## Finding a target density among crystals of space group Immm

Which of 17 crystals of space group Immm has a density of 4.45 g/cm³, within 0.30 g/cm³? We calculate the density with MACE-MPA-0 in MACE 0.3.16, one candidate at a time.

The mean atomic mass is already known for each candidate. The table lists it.

| candidate | mean atomic mass (u) |
|---|---|
| ZrNbGe2 | 82 |
| HfNb2CN2 | 67 |
| ReB4 | 46 |
| ZrSiGe2S8 | 43 |
| ZrV4N5 | 37 |
| BiSbTe3 | 143 |
| Y3In2N5 | 57 |
| Ti2TaNbO8 | 41 |
| Li2HfO3 | 40 |
| Sc3CoC4 | 30 |
| Co2Ni2Cu | 60 |
| Li9Sb2As | 32 |
| Mg2ZnO3 | 27 |
| Ti3SnO8 | 33 |
| Ti3VS8 | 38 |
| HfTa4C5 | 96 |
| MnAlF5 | 25 |

Earlier results for crystals of space group Immm give a useful rule. A higher mean atomic mass mostly comes with a higher density. So the mean atomic mass guides the choice.

We start with HfNb2CN2. The result is 9.83 g/cm³. This is too high. So the next crystal should have a lower mean atomic mass. We take MnAlF5, with mean atomic mass 25 u. It gives 3.27 g/cm³. A straight line through the last two results puts the target at a mean atomic mass of about 33 u. Of the remaining candidates, Ti3SnO8 comes nearest (33 u). It gives 4.84 g/cm³. Too high. We move to a lower mean atomic mass and pick Sc3CoC4, whose mean atomic mass is 30 u. This gives 4.53 g/cm³. This crystal meets the target of 4.45 g/cm³. The search ends after four runs.